Among 11 crystals that contain boron, we want one with a formation energy of -0.4160 eV/atom, give or take 0.0400 eV/atom. The calculations use PBEsol in the unnamed plane-wave code and treat one candidate per run. Each candidate's mean atomic mass is known in advance. The values are:

| candidate | structure | mean atomic mass (u) |
|---|---|---|
| B2SbN3 | Cmc2_1 | 30.9 |
| TiMn2B6 | R-3m | 24.7 |
| NaBF4 | Cmcm | 18.3 |
| InBAsN | R3m | 53.6 |
| ZrTi2NbB8 | Cmmm | 30.5 |
| AlB5N6 | P3m1 | 13.8 |
| Cr2AlB2 | Cmmm | 30.5 |
| ZrHfB2 | P4/mmm | 72.8 |
| Pt2B | Pnnm | 133.7 |
| In2B3Sb5 | R3m | 87.1 |
| LaB3C3 | R3m | 29.6 |

The search is guided by a trend seen in earlier results for crystals that contain boron. Those with a higher mean atomic mass mostly also have a higher formation energy.

Our first calculation, for InBAsN, gives a formation energy of -0.1144 eV/atom.

Since the value is too high, we pick B2SbN3, whose mean atomic mass is lower at 30.9 u. The calculation gives -0.4508 eV/atom.

This crystal therefore meets the target of -0.4160 eV/atom, and the search is complete after two runs.